### Finding a crystal of chosen volume per atom among crystals that contain tantalum

One candidate at a time, the volume per atom of 12 crystals that contain tantalum is calculated with BLYP in VASP 6.6.1 until one comes to 13.1 Å³ within 0.3 Å³.

The table gives the known mean atomic mass for every candidate.

```
candidate,structure,mean atomic mass (u)
TaB,Cmcm,95.88
Ta3Nb2Ru3,R-3m,128.98
TaHO3,R-3c,45.99
Ti3TaSi2Ge2,Pmmm,65.75
Ta5NbC6,P-6,89.14
TiTaSi,P-62m,85.63
Zr3TaC4,Cmmm,62.83
HfTa3C4,P4/mmm,96.17
LiTaO3,R3c,47.18
Ta2Ru,I4/mmm,154.32
ZrTa3C4,Cmmm,85.26
Ta5NbP6,P-6,98.62
```

Among crystals that contain tantalum, a higher mean atomic mass has mostly gone with a larger volume per atom in earlier results. The choice follows this.

The first candidate is LiTaO3, with a volume per atom of 11.2 Å³. Below target. Next is Ti3TaSi2Ge2, whose mean atomic mass is higher, at 65.75 u. It returns 16.7 Å³. As the value is above the target, Zr3TaC4 is chosen next for its lower mean atomic mass of 62.83 u. It yields 13.0 Å³. The search ends with this crystal, which meets the target after three runs.